At what thickness of a film with (100) faces does Cd3Br4F2 (I4/mmm) have an electron affinity of 4.95 eV, within 0.01 eV? PBE+D4 runs in CP2K 2026.2 are used to find out. Geometries were taken from PBE relaxations done before these calculations. Runs are possible only at 4.1, 8.1, 12.2 and 16.2 Å.

Run one: 4.1 Å, giving 4.93 eV. Already at an end of the range, the first run gave a value that is too low. That leaves settings on one side only. Next is 12.2 Å, which gives 5.28 eV. Results at 4.1 Å and 12.2 Å bracket the target. The next run is at 8.1 Å, in between, giving 4.95 eV. Here the search ends, since the result is within the tolerance.